There are 15 crystals of space group P3m1 to choose from, and the target is a band gap of 0.40 eV, within 0.10 eV. Each candidate gets its own PBE calculation in GPAW 26.7.0. Earlier calculations already give the formation energy of each candidate, as the table shows.

<table>
<tr><th>candidate</th><th>formation energy (eV/atom)</th></tr>
<tr><td>Cd6SeS5</td><td>−0.6508</td></tr>
<tr><td>Ba3SiSe</td><td>−0.7647</td></tr>
<tr><td>Al7InN8</td><td>−1.1284</td></tr>
<tr><td>TaGe3Sn4</td><td>0.4189</td></tr>
<tr><td>BaAl2SiPb</td><td>−0.1666</td></tr>
<tr><td>HfTa2SiC2</td><td>−0.5991</td></tr>
<tr><td>MnZnTeO</td><td>−0.5604</td></tr>
<tr><td>Co3Ni2Pd5</td><td>0.0739</td></tr>
<tr><td>AlInBAs3</td><td>0.0212</td></tr>
<tr><td>Na3Li3Bi2</td><td>−0.4180</td></tr>
<tr><td>AlGaInSb3</td><td>−0.1439</td></tr>
<tr><td>ZrHfGeO6</td><td>−2.5449</td></tr>
<tr><td>BaZr2TiPb2O9</td><td>−2.6665</td></tr>
<tr><td>Zn5HgTe6</td><td>−0.4033</td></tr>
<tr><td>SrTiO3</td><td>−2.7308</td></tr>
</table>

Among crystals of space group P3m1, a higher formation energy has mostly gone together with a smaller band gap in earlier results, and that pattern guides the search.

Starting with AlInBAs3, the calculation gives 0.00 eV. To bring the value up, a crystal with a lower formation energy is chosen: Zn5HgTe6, at −0.4033 eV/atom. It gives 0.40 eV. This is the crystal the search was looking for, found after two runs.